To find a crystal among 11 crystals that contain silicon whose minimum direct gap equals 4.3 eV within 0.2 eV, we calculated the minimum direct gap candidate by candidate using LDA in VASP 6.6.1. Structural relaxation had been carried out separately with r2SCAN before the properties were computed. The mean atomic mass of each candidate is already known and is listed in the following table.

```
candidate  structure  mean atomic mass (u)
Si3Sn           C2/m                  50.7
SiGeSn2O8       Imm2                  38.8
Si2Ge           Imm2                  42.9
HfSi3O8         P2/m                  32.6
Si3Ge         P2_1/m                  39.2
Sr2SiGeO6      Fm-3m                  37.2
Zr3Si3N8          R3                  33.6
Rb4SiO4          P-1                  48.2
SiGeO4        P6_3mc                  27.5
TiSi3O8         P3m1                  21.7
ZrHfSi2O8       Imm2                  37.8
```

For crystals that contain silicon, a higher mean atomic mass has mostly been found alongside a smaller minimum direct gap in earlier results, which informed the order in which candidates were examined.

For the first candidate, Rb4SiO4, we obtain a minimum direct gap of 2.5 eV. The value falls short of the target, and we therefore selected Sr2SiGeO6, whose mean atomic mass of 37.2 u is lower. Its calculation gives 1.3 eV. Unexpectedly in light of the rule of thumb, Sr2SiGeO6 brings the value further from the target, implying that more than the mean atomic mass is involved. We then continued the search. As the value lies below the target, the search continued with TiSi3O8, which has a lower mean atomic mass of 21.7 u and gives 4.3 eV. This candidate is accordingly the crystal in question, which brought the search to an end.